The question was which of 10 crystals that contain bismuth comes to an effective hole mass of 2.524 mₑ, within 0.100 mₑ. I calculated the effective hole mass one candidate at a time with GLLB-SC in GPAW 26.7.0. I should add that the structures used here had already been relaxed with r2SCAN+D3(BJ). From earlier calculations, the minimum direct gap of each candidate is already known, as the table below shows.

| candidate | structure | minimum direct gap (eV) |
|---|---|---|
| BiBr3 | C2/m | 4.5 |
| BiSb3Se6 | Cm | 0.5 |
| BiSbTe3 | C2/m | 0.6 |
| Bi2O3 | Fd-3m | 5.2 |
| BiSbS2I2 | Pmn2_1 | 2.9 |
| BiSBr | Pnma | 3.5 |
| BiBr3 | P6_322 | 3.7 |
| Bi3SbTe6 | Pm | 0.8 |
| Bi3SbTe5S | Cm | 0.7 |
| BiSb3Te6 | Pm | 0.7 |

Earlier results for crystals that contain bismuth show that those with a larger minimum direct gap mostly have a larger effective hole mass, and I used this to guide the choice.

I started with BiSBr, whose effective hole mass came out at 0.922 mₑ. Being too low, the result pointed to a crystal with a larger minimum direct gap. That was Bi2O3, at 5.2 eV, with a result of 5.283 mₑ. The last two results, joined by a straight line, point to a minimum direct gap of about 4.1 eV. Among the remaining crystals BiBr3 (P6_322) is closest, with 3.7 eV, and it gave 1.815 mₑ. A straight line through the last two results puts the target at a minimum direct gap of about 4.0 eV. Of the crystals left, BiBr3 (C2/m) comes nearest, at 4.5 eV, and it gave 2.591 mₑ. That makes this crystal the one being looked for, and the search stops here.